Among 8 crystals that contain magnesium, we look for a crystal whose minimum direct gap equals 1.6 eV within 0.2 eV. Each candidate is calculated in turn with HSE06 in VASP. The calculations start from structures relaxed with PBE. The table collects the mean atomic mass of the candidates, which we know before starting.

| candidate | mean atomic mass (u) |
|---|---|
| BaMg2Sb2 (P-3m1) | 86 |
| MgTiO3 (R-3) | 24 |
| KMgSb (P4/nmm) | 62 |
| MgSnAs2 (I-42d) | 73 |
| Mg2TiSiO6 (R3) | 22 |
| MgZnO2 (R3m) | 30 |
| MgZn3F8 (Immm) | 31 |
| K2Mg2SbP (P3m1) | 47 |

We rely on earlier results for crystals that contain magnesium, in which a higher mean atomic mass mostly accompanies a smaller minimum direct gap, to select among the candidates.

We start with Mg2TiSiO6, whose minimum direct gap comes out at 5.2 eV. To bring the value down, we select KMgSb, whose mean atomic mass of 62 u is higher, and obtain 1.9 eV. The last two results place the target at a mean atomic mass of about 66 u on a straight line. Nearest among the remaining crystals is MgSnAs2 (73 u), which gave 1.1 eV. Search terminated without result. From the results so far and the search rule, the sought crystal should have a mean atomic mass between 62 u and 73 u. None of the untried candidates falls in this interval. Closest value obtained: 1.9 eV, for KMgSb.